The task: find the biaxial strain in the (001) plane that gives PtSnS4 (P2/m) an effective hole mass of 0.425 mₑ, within 0.007 mₑ. We use PBE+D3(BJ) in GPAW. Only the settings -2, -1, 0, +1 and +2 % are available for a run, and the search stays within them.

The first run, at 0 %, gives 0.498 mₑ. Too high, and with only one run we cannot yet choose a direction. At +2 %, the second run yields 0.562 mₑ. A linear estimate gives about −2.3 %. Since −2 % is the nearest available setting, we run it and get 0.427 mₑ. That is close enough to the target of 0.425 mₑ, and the search ends here.